## Worked solution: matching the band gap of ZnCd2HgS4 (P3m1) by choice of strain along [11-20] under uniaxial stress

I search for the strain along [11-20] under uniaxial stress at which the band gap of ZnCd2HgS4 (P3m1) comes to 0.59 eV, accepting a deviation of 0.01 eV. Each run is a PBEsol calculation in GPAW 26.7.0. The settings available to me are -3, -2, -1 and 0 %, and nothing in between.

The first run, at 0 %, gives 0.61 eV. Starting from the extreme setting gave a value that is too high, so I move inward to -1 %. The result is 0.58 eV. The result lies within the tolerance, and I end the search. I estimate by interpolation between the runs that exactly 0.59 eV corresponds to about -0.67 %.